## CoPt (R-3m): solving for the thickness of a film with (11-20) faces at a given mean nearest-neighbour distance

We want the thickness of a film with (11-20) faces at which CoPt (R-3m) has a mean nearest-neighbour distance of 2.4695 Å, to within 0.0020 Å. The runs use PBEsol in VASP. The available settings are 5.3, 6.7, 8 and 9.3 Å. There are no runs at any other setting.

The first calculation, at 8 Å, yields 2.5034 Å.
5.3 Å next, since the result is too high and a single run shows no direction. It gives 2.4696 Å.
This lies within the tolerance of the target, and the search is done.